**Searching crystals of four elements for a given effective hole mass**

Which of 11 crystals of four elements has an effective hole mass of 1.3 mₑ, within 0.1 mₑ? I worked through them one at a time with r2SCAN calculations in GPAW. From earlier calculations I already had the band gap of each candidate:

```
candidate            band gap (eV)
Mg3HgTe2S2 (P3m1)              1.0
AlIn2SbP2 (I-4m2)              0.8
Si3Ge5SnPb (P1)                0.5
ZnPb2Te2Se (P3m1)              0.7
Zn3SnSe2S2 (Cmm2)              0.7
InAg2BSe4 (I-4)                0.9
La3Y3Ta2O14 (C2)               4.1
LiScAg2Cl6 (Fm-3m)             2.2
BeCdSn2As4 (I-42m)             0.3
TaSn2BiO6 (Fm-3m)              0.5
Hf4CoIr3Sb4 (P-43m)            1.3
```

Among crystals of four elements, a larger band gap has mostly gone with a larger effective hole mass in earlier results. I relied on that when picking candidates.

The first run, on BeCdSn2As4, gives 0.1 mₑ.

To bring the value up, LiScAg2Cl6 is chosen for its larger band gap (2.2 eV). Result: 1.4 mₑ.

This is the one, and the search ends here.